Here the target is a band gap of 3.174 eV for Li2S (antifluorite), within 0.005 eV, and the quantity we vary is the pressure. Calculations are done with PBEsol in VASP 6.6.1. Keep in mind that calculations are available only at 0, 1.5, 3 and 6 GPa, so the answer has to be one of these settings.

A first run at 3 GPa gives 3.149 eV. The value is below the target. With only one point we cannot yet tell the direction, so we try 0 GPa, which gives 3.203 eV.

A linear estimate from the last two points puts the target near 1.6 GPa. We take the closest setting, 1.5 GPa, and obtain 3.176 eV. That is within the tolerance, which ends the search after three runs.